This search goes through 11 crystals that contain lanthanum to find one whose Debye temperature is 560 K, within 10 K. Candidates are run one at a time with MACE-MPA-0 in MACE.

To guide the choice, here is the mean atomic mass of every candidate, known before the search.

| candidate | structure | mean atomic mass (u) |
|---|---|---|
| LaSeO | Cmce | 77.96 |
| Sr2LaIrO6 | R-3 | 60.24 |
| NaLaO2 | I4_1/amd | 48.47 |
| K2La2Si3O10 | I4/mmm | 35.31 |
| LaYNb2O8 | C2 | 45.13 |
| La4Hf3TiO14 | R-3m | 61.95 |
| La2ScInO6 | R3 | 53.36 |
| La2ScGaO6 | P4/mmm | 48.85 |
| LaNbAlPbO6 | F-43m | 56.20 |
| La2CrNiO6 | Fm-3m | 48.45 |
| LaLuBiSb | R3m | 161.16 |

Among crystals that contain lanthanum, a higher mean atomic mass has mostly gone with a lower Debye temperature in earlier results, and the search uses this to choose the next candidate.

1. We start with LaNbAlPbO6, which gives 405 K.
2. Too low, so we choose a lower mean atomic mass. The next candidate is LaYNb2O8 (45.13 u), which gives 411 K.
3. The result is below the target. We move to a crystal with a lower mean atomic mass, K2La2Si3O10 at 35.31 u, and obtain 559 K.

This is the crystal the search was looking for.